Using PBEsol+D3(BJ) in SIESTA, we look for the biaxial strain in the (11-20) plane at which the volume per atom of Al3P2N (P3m1) equals 16.921 Å³ to within 0.040 Å³. Only the settings -1.6, -0.8, 0, +0.8 and +1.6 % can be computed, and the search is restricted to these values.

We start at 0 % and obtain 16.647 Å³. The result so far is too low, and stretching a crystal usually gives it more volume. On that basis the search continues with +0.8 %, which returns 16.814 Å³. The last two points, joined by a straight line, suggest about +1.31 %. We take the nearest available setting, +1.6 %, which gives 16.996 Å³. Between the neighbouring settings +0.8 % and +1.6 % the result crosses the target of 16.921 Å³, but neither run is within the tolerance. We therefore report the closer one, +1.6 %, with 16.996 Å³. A straight line through the two results suggests the target lies at about +1.27 %.